Calculations with PBE in VASP 6.6.1 are used to find the pressure that brings the density of CuO (rock salt) to 7.07 g/cm³, within 0.03 g/cm³. Calculations can be done at 0, 4, 8, 12 and 16 GPa and at no other setting.

The first run, at 0 GPa, gives 6.90 g/cm³. It is known that pressure raises the density. With the current value too low, the search continues at 4 GPa, which yields 7.05 g/cm³. This is within the tolerance, and the search ends.